**Finding a crystal with a set effective electron mass among crystals of four elements**

This section searches 9 crystals of four elements for an effective electron mass of 0.849 mₑ, within 0.020 mₑ. Each candidate is calculated in turn with vdW-DF-C09 in SIESTA. The structures used here come from an earlier relaxation with PBE.

The minimum direct gap of each candidate is known from earlier calculations. The table lists these values.

| candidate | structure | minimum direct gap (eV) |
|---|---|---|
| Ba2ZrSnO6 | P4/mmm | 3.0 |
| Sr2ZrSnO6 | Amm2 | 2.5 |
| LaYSc2O6 | R32 | 3.9 |
| La3BiCl4O4 | I4mm | 3.9 |
| Ba3Ti2SnO9 | Pmm2 | 2.3 |
| Zn2Al3GaO8 | Cm | 2.2 |
| AlGaCu2O4 | P-3m1 | 1.9 |
| Ba2ZrTiO6 | P4/mmm | 2.2 |
| Y3Sc4InN8 | Pm | 0.4 |

For crystals of four elements, earlier results link minimum direct gap and effective electron mass. A higher value of one mostly comes with a higher value of the other. The choice of candidates follows this.

Candidate 1 is Zn2Al3GaO8, with an effective electron mass of 0.288 mₑ. This result is too low. A crystal with a larger minimum direct gap is therefore next. This is LaYSc2O6, with a minimum direct gap of 3.9 eV. It gives 0.853 mₑ. The result matches the target of 0.849 mₑ within the tolerance. The search ends with this crystal.